Goal: the biaxial strain in the (100) plane at which the mean nearest-neighbour distance of MnFeNi2 (Pmmm) reaches 2.5491 Å, within 0.0030 Å. Calculations with PBE in SIESTA answer this. Runs are possible only at -2, -1, 0, +1 and +2 %.

We start at 0 % and obtain 2.5196 Å. It is known that stretching a crystal usually moves its atoms apart. With the value too low, the next setting is +1 %, and it gives 2.5314 Å. A straight line through the last two runs reaches the target at about +2.5 %. The nearest available setting, +2 %, gives 2.5474 Å. The result meets the target of 2.5491 Å within tolerance, and the search is complete.